Biaxial strain in the (110) plane as a control parameter for the band gap of RbZnF3 (cubic perovskite)

For RbZnF3 (cubic perovskite), the biaxial strain in the (110) plane required to bring the band gap to 3.524 eV, within 0.006 eV, was established by a series of PBEsol calculations with VASP. The search is limited to the values -1, 0, +1 and +2 %, at which calculations can be performed.

The search was started at 0 %, where 3.642 eV was found. A second run at -1 % was made to determine the direction, since the first value was too high. It yielded 3.650 eV.

Since the previous change moved the result away from the target, the next run was made on the opposite side, at +1 %, yielding 3.585 eV. From a straight line through the two most recent points, the target is expected at about +2.9 %. The run at +2 %, the nearest available setting, yielded 3.528 eV. This result agrees with the target within the tolerance, so that no further runs were required.